Among 12 crystals of space group Fm-3m, we look for one whose density is 16.97 g/cm³, allowing 0.60 g/cm³. Each candidate's density is calculated in turn using PW91 in SIESTA 5.4.2. What we know beforehand is the mean atomic mass of every candidate, listed here:

| candidate | mean atomic mass (u) |
|---|---|
| Ba2ScTaO6 | 59.66 |
| BaSrTi2O6 | 41.67 |
| Li3Ag | 32.17 |
| BaSrZr2O6 | 50.34 |
| CuW3 | 153.77 |
| Cs2NaInF6 | 51.76 |
| Li3P | 12.95 |
| TaAu3 | 192.96 |
| BaSrHf2O6 | 67.79 |
| AlW3 | 144.63 |
| Ba2ZrTiO6 | 50.97 |
| Na3P | 24.99 |

Earlier results for crystals of space group Fm-3m show that those with a higher mean atomic mass mostly have a higher density, and we use this to guide the choice of the next candidate.

The first candidate is Na3P, whose density comes out at 1.93 g/cm³.

The result is too low, so we pick TaAu3, which has a higher mean atomic mass of 192.96 u. Its calculation gives 18.23 g/cm³.

The value is too high. A lower mean atomic mass should help, so we take CuW3, whose mean atomic mass is 153.77 u, and obtain 16.66 g/cm³.

The search is thus finished after three runs, since this crystal is the one we set out to find.